Among 11 crystals that contain phosphorus, we look for a density of 3.0 g/cm³ with a tolerance of 0.2 g/cm³. The density of each candidate is calculated with r2SCAN+rVV10 in the unnamed code, one at a time.

Below, the candidates are listed together with their mean atomic mass, which is known beforehand.

| candidate | structure | mean atomic mass (u) |
|---|---|---|
| Al4SbAsP2 | I-42m | 45.8 |
| NaPN2 | I-42d | 20.5 |
| HfGaP2F | P-6m2 | 65.8 |
| GePS3 | Pc | 40.0 |
| SrCaCu2P2 | P-3m1 | 52.8 |
| GaAu5P | P4/mmm | 155.1 |
| Zn4Cu4AsP3 | P-43m | 57.0 |
| Ga5As3P2 | R3m | 63.5 |
| AlGaIn3P5 | Cm | 59.6 |
| Ta2PtP3F3 | Cm | 78.5 |
| GaAsP2Te6 | R3 | 97.2 |

The choice is guided by earlier results for crystals that contain phosphorus. In these, the crystals with a higher mean atomic mass mostly also have a higher density. The first calculation is for Zn4Cu4AsP3 and gives 6.3 g/cm³. This is too high, so the next candidate should have a lower mean atomic mass. We take NaPN2, whose mean atomic mass is 20.5 u. It gives 3.2 g/cm³. No further crystals need to be checked, because this result is within the tolerance. This crystal is the one that was looked for.